The volume per atom of GaInAs2 (Aem2) as a function of strain along [001] under uniaxial stress: locating the target

The question for GaInAs2 (Aem2) is at which strain along [001] under uniaxial stress its volume per atom reaches 26.59 Å³, within 0.01 Å³. We are answering it with PET-OMat-S calculations in UPET. We can carry out the calculations at -1.5, -1, -0.5 and 0 %, and at no other settings.

First up is the run at -1.5 %, which gives 26.46 Å³. So far the result is too low. Since stretching a crystal usually gives it more volume, we moved to -1 % next, and that gave 26.51 Å³. A linear estimate from the last two runs points to about -0.20 %. The nearest available setting is 0 %, and it gives 26.60 Å³. This is close enough to the target of 26.59 Å³, and we stop after three runs.